Calculations with VASP at the LAK level are employed to determine the biaxial strain in the (0001) plane at which the density of states near the Fermi level of Hf2V3N5 (R-3m) equals 0.67 states/eV per atom within 0.01 states/eV per atom. The crystal structures used here had previously been relaxed with PBEsol. Calculations are available only at -0.8, 0, +0.8 and +1.6 %, so the answer has to be drawn from these settings.

Starting at 0 %, one obtains 0.64 states/eV per atom. Being too low, the value calls for a second run to find the direction, and at −0.8 % this yields 0.61 states/eV per atom. Linear estimation from the two most recent results places the target near +0.80 %. The closest setting on offer is +0.8 %, where the result is 0.67 states/eV per atom. The result is therefore close enough to the target, and the search concluded after three runs.